### Screening crystals that contain zinc by formation energy

We want to find, among 8 crystals that contain zinc, one with a formation energy of -1.9655 eV/atom give or take 0.0900 eV/atom. Each candidate is calculated in turn using Quantum ESPRESSO with PBEsol. Each candidate's volume per atom is known from previous calculations and is listed below.

| candidate | structure | volume per atom (Å³) |
|---|---|---|
| HfZnO3 | R3c | 11.48 |
| ZnCd2Te2Se | I-4m2 | 30.09 |
| Zn3GaNi3Sb | Amm2 | 13.44 |
| Zn2SbAsO7 | C2/m | 12.72 |
| ZnSeO3 | Pnma | 11.28 |
| ZnAlAsS | R3m | 21.07 |
| Mg3Zn2O5 | C2/m | 9.49 |
| LiZnCu2 | Heusler | 11.90 |

In earlier results for crystals that contain zinc, the formation energy was mostly higher where the volume per atom was larger. We use that to pick the next candidate.

For Zn3GaNi3Sb, the first candidate, we get -0.0678 eV/atom. We need to come down, so we try Mg3Zn2O5, whose volume per atom of 9.49 Å³ is smaller. The calculation gives -2.2212 eV/atom. A straight line through the last two results puts the target at a volume per atom of about 9.96 Å³. Of the candidates left, ZnSeO3 comes nearest with 11.28 Å³, and it gives -1.1089 eV/atom. The search ends here without a match. Based on the results so far and the rule that guided the search, the wanted crystal should have a volume per atom between 9.49 Å³ and 11.28 Å³, but none of the untried candidates falls in that range. The closest result came from Mg3Zn2O5, at -2.2212 eV/atom.